Target: a density of 9.75 g/cm³ ± 0.04 g/cm³ for Ni5AuSn6 (R-3), by adjusting the pressure. Calculations: PBEsol, the unnamed code. Settings available for runs: 0, 4, 8 and 12 GPa. Intermediate values are not covered.

At 0 GPa, the calculation gives 9.45 g/cm³.

So far the result is too low. It is known that pressure raises the density, so 4 GPa is the next setting to try. It gives 9.73 g/cm³. This meets the target of 9.75 g/cm³ within tolerance, and the search ends after two runs in total.